**Searching crystals of space group P4/nmm that contain iodine for a target band gap**

Which of these 8 crystals of space group P4/nmm that contain iodine reaches a band gap of 1.389 eV, to within 0.080 eV? To find out, we run LDA calculations in FLEUR, one crystal after another. Before these calculations, the crystal structures had been relaxed with PBE+D3(BJ). For every candidate the mean atomic mass is known in advance, as shown here.

| candidate | mean atomic mass (u) |
|---|---|
| BiIO | 117.29 |
| LaIO | 93.94 |
| CuI | 95.22 |
| YIO | 77.27 |
| AgI | 117.39 |
| LuIO | 105.96 |
| SrIF | 77.84 |
| SrHI | 71.84 |

The search draws on a trend seen in earlier results for crystals of space group P4/nmm that contain iodine: a higher mean atomic mass mostly comes with a smaller band gap. To begin, we calculate SrHI and obtain 2.832 eV. Too high, so we pick a candidate with a higher mean atomic mass. CuI has 95.22 u and gives 1.336 eV. Since the value is within the tolerance, this is the crystal the search was meant to find.